A search over films with (11-20) faces that contain selenium for a target ionisation energy

The goal is an ionisation energy of 4.057 eV, within 0.080 eV. The candidates are 13 films with (11-20) faces that contain selenium. We compute them one by one using PBE in VASP. The table below lists the mean nearest-neighbour distance for each candidate. These values come from earlier calculations.

| candidate | crystal structure | film | mean nearest-neighbour distance (Å) |
|---|---|---|---|
| MgZnSeS(11-20) | P3m1 | 16.1 Å | 2.413 |
| SnPb2SeS2(11-20) | P3m1 | 4.3 Å | 2.713 |
| RbLuSe2(11-20) | R-3m | 6.2 Å | 2.909 |
| MgPbSeS(11-20) | R3m | 4.0 Å | 2.543 |
| Mg2SeS(11-20) | R3m | 8.3 Å | 2.439 |
| SnPb4Se5(11-20) | R-3m | 6.6 Å | 2.821 |
| CdHgSeS(11-20) | R3m | 4.3 Å | 2.530 |
| InAuTeSe(11-20) | R3m | 9.1 Å | 2.621 |
| ZnSe(11-20) | wurtzite | 6.1 Å | 2.426 |
| Cd2SeS(11-20) | P3m1 | 4.3 Å | 2.517 |
| MgPbTeSe(11-20) | R3m | 8.5 Å | 2.710 |
| Ca3Se2S(11-20) | P-6m2 | 4.1 Å | 2.746 |
| Zn5SeS4(11-20) | R3m | 7.8 Å | 2.313 |

Earlier results for films with (11-20) faces that contain selenium show a trend. Those with a larger mean nearest-neighbour distance mostly have a lower ionisation energy. We use this to guide the choice.

The first candidate is Mg2SeS(11-20). Its ionisation energy comes out at 6.250 eV.

Above target. We go to RbLuSe2(11-20), with its larger mean nearest-neighbour distance of 2.909 Å, and get 4.025 eV.

That is close enough to the target. This crystal is the one, and it took two runs to find.